This section describes a search for the biaxial strain in the (100) plane that brings the minimum direct gap of BaCaTi2O6 (Imm2) to 2.30 eV, within 0.01 eV. All runs use PBEsol in VASP 6.6.1. Calculations are available only at the following settings: -1, 0, +1 and +2 %.

The first run, at 0 %, gives 2.27 eV. Being below the target, this result calls for a second run to show the direction of change. At +2 %, the value is 2.33 eV.

On a linear estimate from the last two runs, the target lies near +1.0 %. The closest setting available is +1 %, and the result there is 2.30 eV. The deviation from 2.30 eV is within the tolerance. The search is therefore complete after three runs.